We look for the strain along [010] under uniaxial stress at which the uniaxial stress of MgZnSiO4 (Imma) equals 5.412 GPa, allowing a tolerance of 0.600 GPa. The answer comes from calculations with rigid-ion Morse in LAMMPS 22 Jul 2025. Keep in mind that runs exist only for -2.4, -1.2, +1.2 and +2.4 %, so the answer must be one of these settings.

The search starts at -1.2 %, and the value there is -3.319 GPa. Because more stretching needs more tensile stress, a result that is too low tells us which side to search on. The next run uses +1.2 % and gives 3.030 GPa. A straight line through the last two runs reaches the target at about +2.1 %. The nearest available setting is +2.4 %, which gives 5.825 GPa. This is within the tolerance, so the search ends here.